This memo records a search for the pressure at which Ti3TaNb4Ru8 (P4mm) reaches a volume per atom of 15.195 Å³, give or take 0.050 Å³. All runs use PBE in VASP. For this check, calculations are possible at 0, 4, 8 and 16 GPa only, and I cannot add intermediate settings.

A first calculation at 0 GPa yields 15.441 Å³. It is known that pressure lowers the volume per atom. The value I have is too high, so I stepped to 4 GPa on the appropriate side and obtained 15.181 Å³. The result is within tolerance of the target, so no further runs are needed. Total: two runs.